This section asks one question. What strain along [1-100] under uniaxial stress gives W4Te7Se (P3m1) a volume per atom of 24.505 Å³, within 0.020 Å³? Runs with rev-vdW-DF2 in VASP 6.6.1 settle it. We can compute results at -3, -2, -1 and 0 %, and at no other setting.

A first run at 0 % gives 24.812 Å³. The value so far is too high. It is known that stretching a crystal usually gives it more volume. The next run therefore used -1 % and gave 24.659 Å³. The last two runs suggest, on a straight line, about -2.0 %. So the next run is at -2 %, the nearest setting. It gives 24.504 Å³. The search ends here. The setting -2 % gives 24.504 Å³, which meets the target.